The task is to find the strain along [010] under uniaxial stress at which HfO2 (Pca2_1) has a volume per atom of 10.745 Å³, within 0.007 Å³. Calculations with PBEsol in VASP provide the answer. You can run the calculation only at -3, -2, -1 and 0 %.

Run one uses 0 % and returns 10.885 Å³.
So far the result is too high. We know that stretching a crystal usually gives it more volume. This tells us which side to search, and the next run uses -1 %, which gives 10.838 Å³.
A straight line through the two latest points meets the target at roughly -3.0 %. At -3 %, the nearest setting, the result is 10.741 Å³.
With this result the search is complete.